This section determines the biaxial strain in the (010) plane at which the density of TiNbSi4 (F222) reaches 4.92 g/cm³, within 0.01 g/cm³. The answer is obtained from PET-OMat-S calculations in UPET. The available runs are restricted to the settings -3.6, -2.4, -1.2 and 0 %.

The first run, at 0 %, gives 4.83 g/cm³. It is known that stretching a crystal usually lowers its density. With the present value too low, the appropriate next setting is -1.2 %, and it gives 4.92 g/cm³. This lies within the tolerance, and the search is complete after two runs.